At what biaxial strain in the (0001) plane does the minimum direct gap of MgZrGe2O5 (P3m1) reach 1.245 eV, to within 0.006 eV? This is answered with a series of LDA calculations in GPAW 26.7.0. All structures were first relaxed with r2SCAN+rVV10 and then used unchanged in the calculations. The workflow supports runs at the following settings only: -0.75, 0, +0.75 and +1.5 %.

The search begins with a run at 0 %. The result is 1.166 eV. The value is below the target. With only one point, the direction is not yet known, so the next run is at +1.5 %, giving 1.243 eV. With this value inside the tolerance, the workflow finishes.